**HfTiNi2Sn2 (Pmn2_1): adjusting biaxial strain in the (100) plane to reach a given mean nearest-neighbour distance**

For HfTiNi2Sn2 (Pmn2_1) I look for the biaxial strain in the (100) plane that brings the mean nearest-neighbour distance to 2.5770 Å within 0.0020 Å. The runs are PBE calculations done in the unnamed plane-wave code. I can only run calculations at the following settings: 0, +1.5, +3 and +4.5 %.

At +1.5 % the result is 2.6040 Å.

With the value too high at this point, I use the fact that stretching a crystal usually moves its atoms apart. Accordingly I run 0 % next, which gives 2.5770 Å. This result lies close enough to 2.5770 Å, and the search ends after two runs.